Task: among 12 films that contain beryllium, find one with an ionisation energy of 6.9 eV, within 0.1 eV. Each candidate is calculated separately with HSE06@PBE in GPAW. Before these calculations, the structures had been relaxed with another method, r2SCAN. Earlier calculations give the band gap of each candidate, listed in the table below.

```
candidate,crystal structure,film,band gap (eV)
BeCdSn2P4(100),I-4,11.3 Å,1.5
BeF2(0001),P3_121,10.6 Å,9.4
BeSe(110),zinc blende,3.7 Å,4.5
Zn2BeS3(11-20),P3m1,3.7 Å,4.6
MgBe2As2(11-20),P-3m1,7.5 Å,1.7
Na2Be2O3(001),P2_1/c,12.3 Å,4.6
CaBe2As2(11-20),P-3m1,7.7 Å,2.1
Zn2BeSeS2(11-20),P3m1,5.6 Å,3.2
MgBeHgS3(11-20),P3m1,5.8 Å,3.1
BeO(001),P4_2/mnm,5.4 Å,7.0
BeCd4Te3Se2(010),Cm,4.3 Å,2.9
ZnBeCdSe3(11-20),P3m1,7.9 Å,2.9
```

In earlier results for films that contain beryllium, crystals with a larger band gap mostly show a higher ionisation energy. That is the rule used here to select candidates. As a first candidate, BeCdSn2P4(100) gives 5.2 eV. The result is too low, so the search moves to a larger band gap. For Zn2BeSeS2(11-20), with 3.2 eV, the value is 6.7 eV. That is too low, so the next candidate should have a larger band gap: BeSe(110), with 4.5 eV. It gives 6.9 eV. Here the search ends, since this is the crystal we wanted.